# Searching crystals that contain iodine for a wanted effective electron mass

Let's search 11 crystals that contain iodine for one whose effective electron mass comes to 0.416 mₑ, within 0.010 mₑ, calculating one candidate at a time with PBE+D3(BJ) in CP2K. For the structures, we used ones already relaxed with PBEsol, a separate method from the one used here. The table below lists the band gap of each candidate, known from earlier calculations.

| candidate | structure | band gap (eV) |
|---|---|---|
| Cs2Ge2I3Br3 | Cm | 0.51 |
| K4I3Cl | Pm-3m | 4.18 |
| Mg2AsI | R3m | 0.70 |
| K4ICl3 | Pm-3m | 4.66 |
| Ag2HIO | Pnma | 1.26 |
| K2ICl | P4/mmm | 4.35 |
| Na2HIO | Pnma | 3.42 |
| KI | rock salt | 4.01 |
| LiInPI | R3m | 0.69 |
| Rb2Ge2I3Br3 | Cm | 0.49 |
| Cu2HIO | Pnma | 0.54 |

So for crystals that contain iodine, earlier results say the band gap and the effective electron mass mostly rise together. A larger band gap tends to mean a larger effective electron mass, and we pick on that basis. The search opens with K4I3Cl, with an effective electron mass of 0.359 mₑ. Below the target. Next is K4ICl3, whose band gap is larger at 4.66 eV, giving 0.418 mₑ. This is the crystal that meets 0.416 mₑ, and we stop.